Finding the biaxial strain in the (001) plane that gives Zr4Hf3N7 (C2/m) the wanted density

The question addressed here is at which biaxial strain in the (001) plane the density of Zr4Hf3N7 (C2/m) reaches 9.70 g/cm³, within 0.02 g/cm³, and calculations with MACE at the MACE-MPA-0 level are used to answer it. Because runs can be performed only at 0, +1, +2 and +3 %, the discussion that follows is confined to these settings.

A calculation at +1 % provides the starting value of 9.76 g/cm³. The result so far was too high, and since stretching a crystal usually lowers its density, the next run used +3 %, which gave 9.53 g/cm³. Because the target falls between what was found at +1 % and at +3 %, the search continues at +2 %, between the two, and obtains 9.65 g/cm³. The search thus closed without success. Between the adjacent settings +1 % and +2 % the result passes through the target of 9.70 g/cm³, yet neither of them lies within the tolerance. The nearer is +2 %, which gives 9.65 g/cm³, and linear interpolation between the two results points to a setting of about +1.5 %.